**Adjusting the share of S replaced by Se to set the density of SiS2 (I-42d)**

Calculations with PBEsol in VASP were made to find at which share of S replaced by Se the density of SiS2 (I-42d) would come to 3.26 g/cm³, with a tolerance of 0.08 g/cm³. Calculations could be performed at 0, 25, 50, 75 and 100 %, and at these settings alone.

The search began at 25 %, where the value came out at 2.83 g/cm³. As the result lay below the target and the direction was not yet known, a second run was made at 50 %. This gave 3.27 g/cm³. This result met the target of 3.26 g/cm³ within the tolerance, which ended the search after two runs. By interpolation between the runs, exactly 3.26 g/cm³ corresponded to about 49.4 %.